**Finding a target elastic constant C12 among crystals of two elements**

It is to be determined which of 12 crystals of two elements reaches an elastic constant C12 of 36.32 GPa, with a tolerance of 4.00 GPa. The calculations are run one candidate at a time in SIESTA 5.4.2, with PBEsol+D3. Values of mean nearest-neighbour distance, known for each candidate from previous calculations, are summarised in the following table.

| candidate | mean nearest-neighbour distance (Å) |
|---|---|
| ZnS (zinc blende) | 2.32 |
| AlN (zinc blende) | 1.89 |
| InTe (P6_3/mmc) | 2.80 |
| ZnO (P4_2/mnm) | 1.93 |
| Ag2O (Pn-3m) | 2.04 |
| ZnS (wurtzite) | 2.30 |
| MgI2 (CdI2 type) | 2.92 |
| ZnTe (wurtzite) | 2.60 |
| BP (zinc blende) | 1.97 |
| CdO (zinc blende) | 2.19 |
| GaAs (zinc blende) | 2.45 |
| Au2O (Pn-3m) | 2.03 |

For crystals of two elements, earlier results indicate that the elastic constant C12 is mostly lower when the mean nearest-neighbour distance is larger. This trend was applied when selecting candidates. First, MgI2 is tried, giving 15.78 GPa. Too low a value is found, so the search moves to a smaller mean nearest-neighbour distance. For InTe, with 2.80 Å, 20.38 GPa is obtained. The linear estimate from the last two results is a mean nearest-neighbour distance of about 2.38 Å. The remaining candidate nearest to that is ZnS (zinc blende), at 2.32 Å, and it gave 83.45 GPa. Fitting a straight line to the last two results gives a mean nearest-neighbour distance of about 2.68 Å. So ZnTe is next, at 2.60 Å. Its result is 49.12 GPa. Search outcome: no match. According to the guiding rule and the values computed so far, the wanted crystal should have a mean nearest-neighbour distance in the range 2.60 Å to 2.80 Å. No candidate left untested falls within this range. The closest value, 49.12 GPa, was given by ZnTe.